# Finding the strain along [001] under uniaxial stress at which WSnO5 (Pm) reaches a target density

The aim here is to find the strain along [001] under uniaxial stress at which the density of WSnO5 (Pm) equals 6.386 g/cm³ to within 0.009 g/cm³. The calculations use PET-OMat-S as implemented in UPET. Calculations are available only at 0, +1.2, +2.4 and +3.6 %.

At +2.4 %, the starting point, the value is 6.262 g/cm³. It is known that stretching a crystal usually lowers its density. Given a result that is too low, the search continued with +1.2 %, which gave 6.317 g/cm³.

A linear estimate from the last two runs places the target near -0.3 %. The closest setting that can be used is 0 %, and it yields 6.382 g/cm³. This meets the target 6.386 g/cm³ within the tolerance, and no further run is needed.